This search determines the biaxial strain in the (010) plane that brings the density of Sr2TaBiO6 (Amm2) to 6.56 g/cm³, within 0.02 g/cm³. Calculations use PBEsol and are performed in VASP 6.6.1. Runs are available only at the following settings: -2, -1, 0, +1 and +2 %.

Starting at 0 %, the result is 6.68 g/cm³.

As stretching a crystal usually lowers its density, a value that is too high indicates on which side to continue. The next run uses +2 % and yields 6.53 g/cm³.

Bracket: 0 % to +2 %. Next setting: +1 %. Result: 6.61 g/cm³.

Result of the search: no suitable setting. The target value 6.56 g/cm³ lies between the results for the neighbouring settings +1 % and +2 %. Of these, +2 % is closer, at 6.53 g/cm³. Interpolating linearly between them places the target near +1.6 %.